## Biaxial strain in the (001) plane as a handle on the volume per atom of BaO (rock salt)

Task: find the biaxial strain in the (001) plane at which the volume per atom of BaO (rock salt) reaches 20.964 Å³, within 0.060 Å³. Each trial is a PBEsol calculation in VASP. The settings that can be run are -2.4, -1.2, 0, +1.2 and +2.4 %, and nothing in between.

We start at 0 % and obtain 20.674 Å³. So far the result is too low, and it is known that stretching a crystal usually gives it more volume. The search therefore continues with +2.4 % and obtains 21.327 Å³. The last two runs, joined by a straight line, point to about +1.1 %. At +1.2 %, the nearest setting available, the result is 20.995 Å³. With this, the result is within the tolerance and we stop after three runs.